### Finding the share of Nb replaced by Ta at which Nb2AsP (Cm) reaches a wanted lattice parameter b

This search targets a lattice parameter b of 3.3801 Å (within 0.0002 Å) for Nb2AsP (Cm), varying the share of Nb replaced by Ta. All runs use r2SCAN in VASP. Runs can be performed at 0, 25, 50, 75 and 100 %, but not at any intermediate setting.

Starting at 25 %, we obtain 3.3917 Å.

This is too high, and one run does not show which way to go, so we try 75 %, which gives 3.3800 Å. This is within the tolerance, so the search ends here after two runs.